The question addressed here is which of 8 crystals of space group C2/m has a bulk modulus of 192.61 GPa, within 3.00 GPa. The bulk modulus is calculated with PBEsol in SIESTA 5.4.2, one candidate at a time. The table below gives, for each candidate, the volume per atom from earlier calculations.

| candidate | volume per atom (Å³) |
|---|---|
| Bi4PBrO4 | 18.9 |
| Bi4PClO4 | 18.5 |
| HfTiSn2S8 | 22.0 |
| NaCu3S2 | 15.9 |
| Ta2SO4 | 20.9 |
| TiO2 | 11.9 |
| Ca2LaTaO6 | 14.1 |
| Mg3ZnSe4 | 20.2 |

Within crystals of space group C2/m, earlier results show a lower bulk modulus mostly accompanying a larger volume per atom, which guides the selection.

A first calculation for HfTiSn2S8 yields 42.05 GPa. Since the value is too low, a candidate with a smaller volume per atom follows, namely TiO2 with 11.9 Å³. The calculation gives 192.90 GPa. The result matches the target of 192.61 GPa, so this is the crystal that was looked for.